At which biaxial strain in the (0001) plane does the volume per atom of Ca4PdO6 (R-3c) reach 12.446 Å³, give or take 0.030 Å³? Calculations with PET-MAD-S 1.6 in UPET can answer that. The possible settings are -3.6, -2.4, -1.2 and 0 %. Runs at other values are not an option.

The search opens at 0 %, with a result of 12.643 Å³. The value so far is too high. Since stretching a crystal usually gives it more volume, the next setting to try is -1.2 %, which gives 12.434 Å³. That is within the tolerance, so the search ends here after two runs. To hit 12.446 Å³ exactly, interpolation between the runs points to roughly -1.13 %.